Goal: find the biaxial strain in the (001) plane at which ZrS2 (P2_1/c) has an in-plane stress of 3.8 GPa, give or take 0.4 GPa. Method: MACE-MPA-0+D3(BJ) in MACE 0.3.16. The settings we could run are -2.4, -1.2, +1.2 and +2.4 %. Nothing in between was computed.

At -2.4 % the result is -3.6 GPa.
More stretching needs more tensile stress. Given that the value is too low, +1.2 % is the sensible next setting, and it gives 1.8 GPa.
The last two runs, joined by a straight line, hit the target at roughly +2.5 %. +2.4 % is the nearest setting I can use, and it gives 3.6 GPa.
This one is inside the tolerance, and the search ends with three runs.